Which strain along [010] under uniaxial stress gives ZrGeO4 (Cmmm) a density of 5.75 g/cm³? The tolerance is 0.01 g/cm³. Runs with rigid-ion Morse in LAMMPS settle this. The permitted settings are -1, 0, +1 and +2 %. Runs at other settings are not possible.

The search starts at 0 %. The value there is 5.70 g/cm³.

It is known that stretching a crystal usually lowers its density. The value reached so far is too low. The next run therefore uses -1 %. Its result is 5.75 g/cm³. This is close enough to the target. No further runs are needed.